Which biaxial strain in the (001) plane gives RuAs2 (Pnnm) a volume per atom of 17.354 Å³, within 0.040 Å³? Runs with r2SCAN in the unnamed plane-wave code settle the question. Calculations are available only at the following settings: 0, +1, +2 and +3 %.

Starting at 0 %, the value comes out as 16.859 Å³. It is known that stretching a crystal usually gives it more volume. As the value is too low, the search moves to +2 % and obtains 17.362 Å³.

This is within the tolerance, which ends the search after two runs. Between the runs, an interpolated value of exactly 17.354 Å³ lies at about +1.97 %.